**Matching a target minimum direct gap within crystals of space group Cm**

Which of 12 crystals of space group Cm has a minimum direct gap of 2.5 eV, within 0.1 eV? The minimum direct gap is calculated with GLLB-SC in GPAW, one candidate at a time. The structures were not relaxed with the method used here but were obtained earlier with r2SCAN. The search is guided by the mean atomic mass, which is known for all candidates:

```
candidate,mean atomic mass (u)
Ge2Sb2Te3S2,92.9
Zn2BeHg3Te6,125.6
Ga4P3F3,42.9
Ga6As5P,68.7
Al5GaAs6,54.5
ZnCd3Te2Se2,102.0
ScAl3N4,22.7
Si11Ge,31.8
MgZn2Te3,89.6
Mg3Zn3Cd2O8,38.9
Al2GaInSe6,71.2
B2AsP,31.9
```

For crystals of space group Cm, earlier results suggest that a higher mean atomic mass usually comes with a smaller minimum direct gap, so the choice follows that trend.

1. For MgZn2Te3, chosen first, the result is 2.1 eV.
2. Since the value falls short of the target, we turn to a crystal with a lower mean atomic mass, Al2GaInSe6 (71.2 u). Its result is 2.5 eV.

With a result this close to 2.5 eV, this crystal is the one looked for, and the search is complete.